Target: a band gap of 1.02 eV for MgSiAs2 (I-42d), with a tolerance of 0.02 eV. We vary the biaxial strain in the (100) plane and calculate each case with PBEsol in GPAW. Any run has to use one of -4.5, -3, -1.5 and 0 %. Settings in between are not available.

At 0 % the result is 1.06 eV. The first run used an end of the available range and gave a value above the target. Only settings on one side remain, so -1.5 % is run next. It gives 0.97 eV. The two neighbouring settings -1.5 % and 0 % give results on either side of 1.02 eV, and both are outside the tolerance. 0 % is the nearer of the two, with 1.06 eV. If we connect the two results with a straight line, it meets 1.02 eV at about -0.7 %.